Volume per atom of CoRuSi4 (R-3m) and the pressure required for a given value

Calculations with PBEsol in VASP are carried out at several values of the pressure until the volume per atom of CoRuSi4 (R-3m) lies within 0.1 Å³ of 12.7 Å³. Only the settings 0, 4, 8 and 16 GPa may be used for the runs.

Starting at 8 GPa, one obtains 13.1 Å³. Given that pressure lowers the volume per atom, a value that is too high points towards 16 GPa. The run at that setting gives 12.7 Å³. The result meets the target within the tolerance, and the search stops here, after two runs.